This entry searches 14 crystals of space group C2/m for a band gap of 1.25 eV within 0.05 eV, calculating one candidate at a time by PBE0@PBE in GPAW. Before these calculations I relaxed the crystal structures with a different method, PBE+D3(BJ). The table below gives the known mean atomic mass of all candidates.

\begin{tabular}{lr}
\hline
candidate & mean atomic mass (u) \\
\hline
Sn3Se4S2 & 81.79 \\
Bi4Se3S3 & 116.90 \\
BiI & 167.94 \\
Hf3Se2S4 & 91.29 \\
Zr3Se2S4 & 62.21 \\
MgZnS10 & 34.19 \\
WSeS & 98.29 \\
As2Se3 & 77.35 \\
Sn3Se2S4 & 71.37 \\
As2Te3 & 106.53 \\
Mg2ZnCl6 & 36.30 \\
MgHgS10 & 45.46 \\
MgCdS10 & 38.11 \\
PtSnS4 & 73.67 \\
\hline
\end{tabular}

The choice is guided by a trend seen earlier for crystals of space group C2/m. Where the mean atomic mass is higher, the band gap is mostly smaller.

A first calculation, for Sn3Se2S4, gives a band gap of 2.16 eV. The value exceeds the target. Next comes WSeS, with a higher mean atomic mass of 98.29 u, and it gives 1.95 eV. Too high. I therefore pick Bi4Se3S3, whose mean atomic mass is higher at 116.90 u, and obtain 1.26 eV. This crystal meets the target of 1.25 eV, so the search ends here.